The lattice parameter a of DyNbS4 (I-4m2) should reach 5.0099 Å, within 0.0020 Å. The pressure needed for this is found by PBEsol calculations in VASP. Runs can be made at 0, 1, 2 and 3 GPa and at no other settings.

A first run at 3 GPa gives 4.9769 Å.

The current value is too low, and pressure usually shortens the lattice parameters. The search therefore moves to 1 GPa, which yields 5.0019 Å.

By linear estimate from the last two runs, the target lies at about 0.4 GPa. The run at 0 GPa, the nearest setting available, gives 5.0087 Å.

The result is within tolerance, which ends the search after three runs.